## Search over strain along [001] under uniaxial stress for a set mean nearest-neighbour distance in Al3In3Sb4As2 (Cm)

For Al3In3Sb4As2 (Cm), the strain along [001] under uniaxial stress is varied until the mean nearest-neighbour distance comes within 0.001 Å of 2.653 Å. All runs use SevenNet-0 in SevenNet. Runs are available only at 0, +0.75, +1.5 and +2.25 %.

The first run, at 0 %, gives 2.646 Å. The last result was too low. The choice of the next setting follows from the fact that stretching a crystal usually moves its atoms apart. That setting is +1.5 %. It yields 2.653 Å. This lies close enough to the target of 2.653 Å. The search stops after two runs.